Which of 12 films with (11-20) faces has an ionisation energy of 4.812 eV, within 0.080 eV? To find out, we calculate the ionisation energy of one candidate after another with HSE06 in VASP. The geometries were taken from an earlier relaxation with PBE.

Previous calculations have established the band gap of each candidate. These values are collected here.

```
candidate            crystal structure                    film  band gap (eV)
Si3GeSn2(11-20)                   P3m1         6.3 Å, H-capped            2.1
Mg4TeSe3(11-20)                    R3m                   4.3 Å            3.7
Li2Zn2AsP(11-20)                   R3m                   4.1 Å            2.3
ZnHgTeSe(11-20)                    R3m                   4.4 Å            2.5
Ga2In2SbAsN2(11-20)                  –  7 Å, Sb at the surface            0.5
MnCdS2(11-20)                      R3m                   4.1 Å            2.4
K2BrCl(11-20)                     R-3m                   9.2 Å            5.1
ScInN2(11-20)                     R-3m                   9.9 Å            1.3
LuYSe2F2(11-20)                   R-3m                   6.1 Å            3.0
Mg2Sn2As3P(11-20)                    –   9 Å, P at the surface            1.2
SiGe5(11-20)                      P3m1         6.1 Å, H-capped            2.0
Sr2NF(11-20)                      R-3m                   7.6 Å            1.2
```

For films with (11-20) faces, previous results indicate that the ionisation energy is mostly higher where the band gap is larger. This trend is used to choose candidates.

The first candidate is SiGe5(11-20), and its ionisation energy comes out as 5.101 eV. Since the value is too high, the next candidate is Mg2Sn2As3P(11-20), with a smaller band gap of 1.2 eV. Its result is 5.585 eV. This does not follow the rule of thumb: Mg2Sn2As3P(11-20) takes the result away from the target. Other factors besides the band gap play a part, and the search goes on. To bring the value down, we go to a smaller band gap. The candidate Ga2In2SbAsN2(11-20), at 0.5 eV, gives 4.778 eV. The search is complete after three runs, with this crystal as the result.